Step by step: reaching a chosen minimum direct gap in ZnSe (wurtzite) by changing the thickness of a film with (10-10) faces

Using GLLB-SC in GPAW 26.7.0, we calculate the minimum direct gap of ZnSe (wurtzite) at several settings of the thickness of a film with (10-10) faces, looking for the one that gives 3.07 eV within 0.05 eV. The geometry of each crystal comes from an earlier relaxation with PBEsol, a separate method. Runs are available at 3.4, 6.9, 10.3 and 13.8 Å and at no other settings.

We start at 3.4 Å and get 3.93 eV.

The value from the first run, made at the end of the range, is too high. The remaining settings all lie on one side, so 10.3 Å comes next. It yields 3.05 eV. That result is close enough to 3.07 eV, and we can stop.